The aim is to find the pressure at which the maximum atomic spin moment of MnNiRhSn (F-43m) reaches 3.54 μB, to within 0.01 μB. Calculations with PBEsol in VASP are used for this. Calculations are restricted to 0, 5, 10, 15 and 20 GPa, with no values in between.

Starting at 0 GPa gives 3.58 μB.

The first run used a setting at one end of the available range, and its value was too high. Only settings on one side therefore remain, and the next is 5 GPa, which gives 3.54 μB.

This is within the tolerance, so the search ends.